In this example we search 13 crystals of space group Cmmm for a density of 9.19 g/cm³, allowing 0.30 g/cm³, and we calculate the density of one candidate at a time with PET-OMat-S in UPET. The table below lists the mean atomic mass of every candidate, which is known in advance.

| candidate | mean atomic mass (u) |
|---|---|
| CdSn2Pb3Te4Se2 | 136.6 |
| HfNi4AsP | 74.2 |
| YCoIr4 | 152.8 |
| TiTaSi2 | 71.2 |
| Hf3PbSe8 | 114.5 |
| TaNbAl10Pt4 | 82.7 |
| Ta3RuO8 | 64.3 |
| LaZn2Pt3 | 142.5 |
| TiRuO4 | 35.5 |
| Si3SnO8 | 27.6 |
| Cd3SnSe4 | 96.5 |
| KAl2TlF8 | 37.5 |
| SiGe3O8 | 31.2 |

For crystals of space group Cmmm, earlier results suggest that the mean atomic mass and the density tend to rise together: a higher mean atomic mass mostly comes with a higher density. This helps us choose among the candidates.

The search opens with HfNi4AsP, whose calculated density is 9.68 g/cm³.

Since the result is too high, Ta3RuO8 comes next. Its mean atomic mass of 64.3 u is lower. The calculation gives 9.06 g/cm³.

That falls within the tolerance, so the search ends here with this crystal after two runs.